# The biaxial strain in the (0001) plane at which Mg4TeSeS2 (P3m1) attains a chosen in-plane stress

For Mg4TeSeS2 (P3m1), we searched for the biaxial strain in the (0001) plane that brings the in-plane stress to -1.16 GPa, allowing a deviation of 0.20 GPa, using PBEsol as implemented in SIESTA 5.4.2. Runs are available at -2, -1, +1 and +2 % and at no other settings.

A first run at +1 % returns 0.62 GPa. The value so far is too high. Since more stretching needs more tensile stress, the next run moved to -1 %, which gave -0.71 GPa.

The linear estimate based on the last two runs is about -1.7 %. Running at -2 %, the nearest setting on offer, gives -1.48 GPa. The target of -1.16 GPa is bracketed by the results for -2 % and -1 %, adjacent settings, but both miss the tolerance. The best available choice is -2 %, giving -1.48 GPa. Drawing a straight line between the two results, the target would be reached at about -1.6 %.